# Matching a chosen elastic constant C12 among crystals of space group P-6m2 that contain nitrogen: a worked exercise

Problem: which of 16 crystals of space group P-6m2 that contain nitrogen has an elastic constant C12 of 180.5 GPa, within 4.0 GPa? We calculate the elastic constant C12 one candidate at a time, with PET-MAD-S 1.6 in UPET. For each candidate, the formation energy is known from earlier work. We list them here.

| candidate | formation energy (eV/atom) |
|---|---|
| Ta2MoN3 | −1.013 |
| TiW2CN2 | −0.859 |
| HfTiN2 | −1.889 |
| TaW2CN2 | −0.586 |
| ZrTaNb2N4 | −1.479 |
| La2VMoN4 | −0.963 |
| La2TiMoN4 | −1.167 |
| YNbSeN2 | −1.551 |
| LiTaNCl | −0.999 |
| Zr2W3N5 | −0.847 |
| Ta2NbN3 | −1.358 |
| HfTaNb2N4 | −1.476 |
| TaMoN2 | −0.732 |
| Mg2MoN2F | −1.398 |
| ScV2IN2 | −0.858 |
| W2Mo3N5 | −0.347 |

Among crystals of space group P-6m2 that contain nitrogen, a higher formation energy mostly goes with a higher elastic constant C12. This is known from earlier results. It helps us choose the next candidate. The first candidate is La2TiMoN4. Its elastic constant C12 comes out as 94.8 GPa. We are below the target. We therefore move to a higher formation energy. The candidate W2Mo3N5 has −0.347 eV/atom and gives 188.5 GPa. A straight line through the last two results puts the target at a formation energy of about −0.417 eV/atom. Of the remaining crystals, TaW2CN2 comes nearest, with −0.586 eV/atom. It gives 177.6 GPa. The tolerance is met. We have found the crystal after three runs.